# Finding a suitable bulk modulus among crystals of space group P-6m2

We ask which of 12 crystals of space group P-6m2 has a bulk modulus of 110.72 GPa, within 6.00 GPa. The bulk modulus is calculated with MEAM in LAMMPS, one candidate at a time.

Each candidate's mean nearest-neighbour distance is known from earlier calculations. These values are shown below.

\begin{tabular}{lr}
\hline
candidate & mean nearest-neighbour distance (Å) \\
\hline
Co5Pd3 & 2.5336 \\
CoCu & 2.5030 \\
YMg & 3.2691 \\
MgAl7 & 2.8532 \\
Ti7V & 2.8526 \\
Co5Cu & 2.4947 \\
MnCo3 & 2.4978 \\
Al3Co & 2.5652 \\
LiMg2 & 3.0369 \\
CrNi3 & 2.5009 \\
FeCo9 & 2.4945 \\
Fe2CoNi & 2.5207 \\
\hline
\end{tabular}

For crystals of space group P-6m2, earlier results indicate that the bulk modulus is mostly lower where the mean nearest-neighbour distance is larger. This relation helps in choosing which candidate to try. We begin with FeCo9, for which the calculation gives 197.72 GPa. As the value is too high, the next candidate should have a larger mean nearest-neighbour distance. For Ti7V, with 2.8526 Å, the calculation gives 113.13 GPa. The search thus ends with this crystal, which matches the target of 110.72 GPa within the tolerance. In total it took two runs.